### Finding the pressure at which GeN2 (Pa-3) reaches a given minimum optical phonon frequency

In this exercise we look for the pressure at which GeN2 (Pa-3) has a minimum optical phonon frequency of 234.25 cm⁻¹, within 0.70 cm⁻¹. The calculations are done with r2SCAN in the unnamed code. The setting cannot be varied freely here, because results can be obtained at 0, 5, 10, 15 and 20 GPa and at no other values.

Our first run is made at 0 GPa, and it gives 226.89 cm⁻¹.

The value from the first run, made at an extreme setting, is too low. Because no setting lies further out on that side, the search must turn toward the others, and the next run, with 5 GPa, gives 230.83 cm⁻¹.

A straight line through the last two runs reaches the target at about 9.3 GPa. The nearest available setting is 10 GPa, and it gives 234.28 cm⁻¹.

The result lies within the tolerance, and the search for 234.25 cm⁻¹ is complete after three runs.